The task is to find, among 8 crystals of space group Pm-3m that contain oxygen, a crystal whose formation energy is -3.655 eV/atom within 0.080 eV/atom. The calculations use r2SCAN+rVV10 in VASP 6.6.1. They are done one candidate at a time. Previous calculations already give one property for each candidate. That property is the volume per atom. The table shows it.

```
candidate  volume per atom (Å³)
Hf3TiO8                   10.25
Hf3NbO8                   10.49
ZrHf3O8                   10.66
Hf3SnO8                   10.66
Ca3GeO                    20.80
Ca3SnO                    22.30
Ca3PbO                    22.62
Hf3GeO8                   10.24
```

For crystals of space group Pm-3m that contain oxygen, volume per atom and formation energy tend to rise together. A larger volume per atom mostly means a higher formation energy. This trend steers the search.

We calculate Ca3GeO first. Its formation energy is -1.773 eV/atom. The result is too high. Hf3TiO8 has a smaller volume per atom, namely 10.25 Å³. It comes out at -3.709 eV/atom. The target was -3.655 eV/atom. This crystal meets it, so the search stops here.